From a set of 12 crystals of space group C2, a crystal with a mean nearest-neighbour distance of 2.5721 Å (tolerance 0.0300 Å) is sought. The calculations are carried out with SevenNet-l3i5 in SevenNet, for one candidate at a time. Each candidate is listed below with its previously known mean atomic mass.

<table>
<tr><th>candidate</th><th>mean atomic mass (u)</th></tr>
<tr><td>V2MnCuO7</td><td>30.21</td></tr>
<tr><td>AlAgTeS</td><td>73.63</td></tr>
<tr><td>Ti3SiO8</td><td>24.97</td></tr>
<tr><td>LaNb2AlO8</td><td>39.97</td></tr>
<tr><td>TiTaSi2Ge2</td><td>71.71</td></tr>
<tr><td>Cu2As2O7</td><td>35.36</td></tr>
<tr><td>Na6TaNbO16</td><td>27.82</td></tr>
<tr><td>Ge4Se5S3</td><td>65.13</td></tr>
<tr><td>Si3SnO8</td><td>27.58</td></tr>
<tr><td>Cs2AlGaS4</td><td>61.35</td></tr>
<tr><td>AlGa3Ag4S8</td><td>57.76</td></tr>
<tr><td>Cd2Ge2Bi2AsP</td><td>111.74</td></tr>
</table>

For crystals of space group C2, previous results show a tendency for the mean nearest-neighbour distance to be larger where the mean atomic mass is higher. This is used to guide the search.

1. Calculated first, V2MnCuO7 gives a mean nearest-neighbour distance of 1.7832 Å.
2. Too low. The search turns to AlAgTeS, whose mean atomic mass of 73.63 u is higher, and finds 2.4777 Å.
3. With the value too low, Cd2Ge2Bi2AsP is chosen next for its higher mean atomic mass of 111.74 u. The calculation returns 2.5680 Å.

The result is within the tolerance, and the search ends with this crystal.